Picking one of the crystals of four elements by its minimum direct gap

We want to find, among 8 crystals of four elements, one whose minimum direct gap is 3.27 eV to within 0.10 eV. Each candidate is calculated in turn with r2SCANh in the unnamed plane-wave code. These calculations start from structures that had already been relaxed with rVV10. Below, each candidate is shown with its mean atomic mass, known beforehand.

<table>
<tr><th>candidate</th><th>structure</th><th>mean atomic mass (u)</th></tr>
<tr><td>ScGe2SbTe5</td><td>P3m1</td><td>106</td></tr>
<tr><td>GeSb2Te2S2</td><td>R3m</td><td>91</td></tr>
<tr><td>TaPb2BiO6</td><td>Pmm2</td><td>90</td></tr>
<tr><td>GeSb2Te2Se2</td><td>R3m</td><td>104</td></tr>
<tr><td>Sr2TaBiO6</td><td>Pmm2</td><td>66</td></tr>
<tr><td>Ba2TaBiO6</td><td>Pmm2</td><td>76</td></tr>
<tr><td>GeBi2Te2S2</td><td>R3m</td><td>116</td></tr>
<tr><td>TaSn2BiO6</td><td>Pmm2</td><td>72</td></tr>
</table>

For crystals of four elements, earlier results suggest that the mean atomic mass and the minimum direct gap mostly move in opposite directions, so those with a higher mean atomic mass tend to have a smaller minimum direct gap. This guides the choice. The first candidate is ScGe2SbTe5, and its minimum direct gap comes out as 0.74 eV. Below target. A candidate with a lower mean atomic mass is taken: Sr2TaBiO6, mean atomic mass = 66 u, giving 3.19 eV. That matches the target of 3.27 eV closely enough, and this crystal is the one the search was after.